### Screening crystals that contain silver for a target elastic constant C33

The search covers 12 crystals that contain silver, looking for one with an elastic constant C33 of 150 GPa, within 4 GPa. Each candidate is calculated separately with PET-OMAD-S in UPET.

From earlier calculations, the formation energy of each candidate is already known:

| candidate | formation energy (eV/atom) |
|---|---|
| InAg9AuSn (P4mm) | −0.0386 |
| BaAgAs (P6_3/mmc) | −0.7718 |
| CuAgAuSn (P3m1) | 0.0637 |
| LiAl2Ag2 (P4/nmm) | −0.0086 |
| InAg2Au (P-3m1) | 0.0171 |
| AgAuSn (R3m) | 0.0469 |
| Cu2Ag2TeSe (P4mm) | −0.0026 |
| AlAgSiTe4 (I-4) | −0.1797 |
| Cu2AgPt (R-3m) | −0.0180 |
| Ti2Ag (I4/mmm) | −0.0771 |
| Li4Ag2PbBi (R3m) | −0.3249 |
| Sc2CuAgS4 (I-42m) | −1.1536 |

Among crystals that contain silver, a higher formation energy has mostly gone with a higher elastic constant C33 in earlier results, and the search uses this to pick candidates.

We begin with BaAgAs. Its elastic constant C33 comes out as 59 GPa. The value falls short, which calls for a higher formation energy. Next comes Ti2Ag, with −0.0771 eV/atom, and it yields 142 GPa. A linear estimate from the last two results points to a formation energy near −0.0101 eV/atom. The closest remaining candidate is LiAl2Ag2, with −0.0086 eV/atom, and its result is 113 GPa. The value for LiAl2Ag2 moves the wrong way, showing that more than formation energy matters. The search carries on. Since the result is too low, the search turns to CuAgAuSn, whose formation energy is higher at 0.0637 eV/atom. Its result is 152 GPa. This is the crystal the search was looking for, found after four runs.